# Search for the biaxial strain in the (001) plane at which HfNiMo (Imma) reaches a given mean nearest-neighbour distance

The search looks for the biaxial strain in the (001) plane that brings the mean nearest-neighbour distance of HfNiMo (Imma) to 2.691 Å within 0.002 Å, using SevenNet-0 calculations in SevenNet 0.13.0. The available settings are -1.5, -1, -0.5 and 0 %. Runs at other settings are not possible.

A first run at 0 % yields 2.702 Å. The value is too high, and stretching a crystal usually moves its atoms apart. The next setting is therefore -1 %, with a result of 2.677 Å. Drawing a straight line through the last two runs puts the target at about -0.44 %. The run at -0.5 %, nearest to it, gives 2.690 Å. The tolerance is met, which completes the search after three runs.